# Determination of the biaxial strain in the (0001) plane that yields a prescribed volume per atom in BiTe (R-3m)

Calculations with PBE in VASP are used to find the biaxial strain in the (0001) plane for which BiTe (R-3m) attains a volume per atom of 33.705 Å³, to within 0.010 Å³. The settings considered here are restricted to -1, -0.5, 0, +0.5 and +1 %.

An initial run is made at +0.5 % and results in 33.815 Å³. It is known that stretching a crystal usually gives it more volume. With the current value too high, the calculation was therefore repeated at −0.5 %, which yielded 33.670 Å³.

The results at −0.5 % and +0.5 % enclose the target. A run at 0 %, between the two, gives 33.734 Å³. No setting was found that meets the target. The results for −0.5 % and 0 %, which are adjacent, enclose 33.705 Å³, yet both lie outside the tolerance. The nearest value, 33.734 Å³, is obtained with 0 %, and a straight line between the two results reaches the target at roughly −0.23 %.

The calculations are summarised below in the order of their execution.

| strain (%) | volume per atom (Å³) |
|---|---|
| 0.5 | 33.815 |
| −0.5 | 33.670 |
| 0 | 33.734 |